The question addressed here is at which share of Pt replaced by Ag the lattice parameter a of Pt (fcc) reaches 4.10 Å, within 0.01 Å, and it is answered by PET-MAD-S 1.6 calculations in UPET. Calculations are available only at 0, 25, 50, 75 and 100 %, so the answer can be given only in terms of these settings.

The first setting tried is 100 %, which gives 4.12 Å. The opening run used a setting at the limit of the range, and its value turned out to be too high. This left only one side of the range open, so the search moved on to 50 %, where the value was 4.02 Å. Because the results at 50 % and 100 % lie on either side of the target, 75 %, a setting between the two, is chosen next, and it gives 4.06 Å. The search ends without a setting that meets the tolerance. The target of 4.10 Å lies between the results at the neighbouring settings 75 % and 100 %, yet neither comes close enough, the nearer being 100 % with 4.12 Å. A straight line between the two results would reach the target at about 92 %.